Screening crystals that contain nitrogen by band gap

Calculations with r2SCAN in VASP 6.6.1 search 10 crystals that contain nitrogen for a band gap of 0.73 eV, within 0.06 eV, one candidate at a time. We take the geometries from an earlier relaxation with PBEsol. We already know the mean atomic mass of every candidate and list it below.

```
candidate    structure  mean atomic mass (u)
Ga2PN           P4/mmm                 46.11
Y2ScAl2GaN6         C2                 35.87
YScAl2N4          Pmmm                 30.48
Si5PbN8            I-4                 32.83
ScAlN2        I4_1/amd                 24.99
ZrHfVN3           I4mm                 60.45
Zr2Hf2TiN5        R-3m                 65.73
Ge3Sn3N8            Pm                 49.01
Hf2Nb2N3           R3m                 83.54
ZrMoN2            C2/m                 53.80
```

For crystals that contain nitrogen, earlier results link a higher mean atomic mass to a smaller band gap in most cases, and the search relies on this link.

The first candidate is Hf2Nb2N3, and its band gap is 0.00 eV.

That is too low, so the next candidate has a lower mean atomic mass: Zr2Hf2TiN5, at 65.73 u. It gives 0.00 eV.

To raise the result, the next candidate is Ge3Sn3N8, whose mean atomic mass of 49.01 u is lower. It gives 1.23 eV.

A linear estimate calls for a mean atomic mass of about 55.81 u. The nearest candidate still untried is ZrMoN2, at 53.80 u, and its result is 0.00 eV.

This search ends without success. Judging by the guiding rule and the results to date, the wanted crystal should show a mean atomic mass from 49.01 u to 53.80 u. The candidates not yet tried all lie outside that interval. The closest value comes from Ge3Sn3N8: 1.23 eV.